For Pd2SiGe (P2_1/m), the shear strain between [001] and [100] is sought at which the mean nearest-neighbour distance equals 2.4704 Å to within 0.0005 Å. Each run uses r2SCAN in VASP 6.6.1. The available settings are limited to 0, +1.5, +3 and +4.5 %.

A first calculation at +4.5 % gives 2.4718 Å. With the extreme setting already giving too high a value, only settings in one direction are left to test. Next is +3 %, with a result of 2.4693 Å. The results for +3 % and +4.5 %, two neighbouring settings, lie on either side of 2.4704 Å and both miss the tolerance. The best available setting is +3 %, giving 2.4693 Å. By linear interpolation, the target corresponds to approximately +3.7 %.